The task is to tune the biaxial strain in the (0001) plane for SnS2 (CdI2 type) until its in-plane stress is 1.417 GPa, give or take 0.100 GPa. Each run is a PBE+D3(BJ) calculation in Quantum ESPRESSO. Runs are possible only at -1, -0.5, +0.5 and +1 %.

The search begins at -0.5 %, where the value is -0.681 GPa. The current result is too low. We know that more stretching needs more tensile stress. So we move to +1 %. The result there is 1.377 GPa. This is within the tolerance. The search ends after two runs.